### Screening crystals with the fluorite structure by lattice parameter a

Which of 10 crystals with the fluorite structure has a lattice parameter a of 6.4744 Å, within 0.0500 Å? We calculate the lattice parameter a one candidate at a time with WC in SIESTA 5.4.2.

Each candidate comes with a known mean atomic mass, listed below.

```
candidate  mean atomic mass (u)
SiO2                         20
CaF2                         26
GeO2                         35
HfO2                         70
SnO2                         50
SrF2                         42
RuSi2                        52
PtSn2                       144
NiSi2                        38
VH2                          18
```

For crystals with the fluorite structure, earlier results show that the lattice parameter a mostly rises with the mean atomic mass, with a higher mean atomic mass giving a larger lattice parameter a. This steers the search. First we calculate VH2 and obtain 4.1751 Å. Too low. We therefore turn to PtSn2, whose mean atomic mass is higher at 144 u, and obtain 6.5024 Å. The result identifies this crystal as the one sought, which completes the search.